Which of 17 crystals of three elements has an effective electron mass of 0.414 mₑ, within 0.020 mₑ? To find out, we calculate the effective electron mass for one candidate after another with PBEsol+D3 in GPAW 26.7.0.

We start from the minimum direct gap of each candidate, which earlier calculations provide, as shown in the following table.

\begin{tabular}{lrr}
\hline
candidate & structure & minimum direct gap (eV) \\
\hline
Al4Se3S & P3m1 & 2.1 \\
Ga3AlAs4 & P3m1 & 0.7 \\
GaIn2P3 & Imm2 & 0.9 \\
CuSbI4 & P2/m & 0.5 \\
Al4Sb3As & Amm2 & 0.5 \\
CsZnCl3 & cubic perovskite & 1.7 \\
Al2CdS4 & spinel & 2.5 \\
Mg2AsI & R3m & 0.7 \\
Ga2PBr & R3m & 1.3 \\
GaInS2 & R3m & 0.9 \\
Al2HgS4 & spinel & 1.5 \\
CuSbBr4 & P2/m & 0.8 \\
CsSrCl3 & cubic perovskite & 5.2 \\
ZnAl2S4 & spinel & 2.4 \\
Ga3InSe4 & P3m1 & 0.5 \\
Al3SbAs2 & P3m1 & 0.8 \\
In2SeS & R3m & 0.5 \\
\hline
\end{tabular}

Among crystals of three elements, a larger minimum direct gap has mostly gone together with a larger effective electron mass in earlier results. We use this to choose the next candidate.

The first candidate is Ga2PBr, and its effective electron mass comes out as 0.374 mₑ.

Below target. The next choice is CsZnCl3, with a larger minimum direct gap of 1.7 eV. Its result is 0.213 mₑ.

The value for CsZnCl3 moved against the expected direction, so the minimum direct gap is not all that counts here. We proceed with the remaining candidates. Because the result is too low, we choose ZnAl2S4 next, whose minimum direct gap of 2.4 eV is larger. Its value is 0.405 mₑ.

This crystal therefore fulfils the search, which ends after three runs.